This search determines the biaxial strain in the (001) plane that brings the volume per atom of SrTiNbSnO6 (F-43m) to 13.105 Å³, within 0.030 Å³. Calculations use PBE and are performed in VASP. Runs are available only at the following settings: -1.5, -0.75, 0, +0.75 and +1.5 %.

Run 1, at 0 %: 12.852 Å³.

The current result is too low. It is known that stretching a crystal usually gives it more volume. Accordingly, +0.75 % is chosen next. Result: 12.983 Å³.

A straight line through the two most recent results crosses the target at approximately +1.45 %. Calculated at +1.5 %: 13.116 Å³.

The search is terminated: the tolerance is satisfied after three runs.

The table records each run in the sequence in which it was performed.

```
strain (%)  volume per atom (Å³)
0                         12.852
0.75                      12.983
1.5                       13.116
```